Setting the in-plane stress of MnFeNi3Pd3 (P-4m2) by adjustment of biaxial strain in the (001) plane

This memo describes a search for the biaxial strain in the (001) plane at which MnFeNi3Pd3 (P-4m2) has an in-plane stress of 1.52 GPa, with a tolerance of 0.20 GPa. The calculations use PET-OMat-S in UPET 0.3.1. Calculations are available only at the following settings: -1, -0.5, +0.5 and +1 %.

An initial run is made at +0.5 % and gives 0.99 GPa. With the result too low, the next setting is chosen on the side indicated by physics: more stretching needs more tensile stress. The run at +1 % returns 1.89 GPa. Although the results for +0.5 % and +1 % enclose the target of 1.52 GPa, neither lies within the tolerance, and no setting between them is available. The closest result is 1.89 GPa, obtained with +1 %. A linear estimate puts the required setting at about +0.79 %.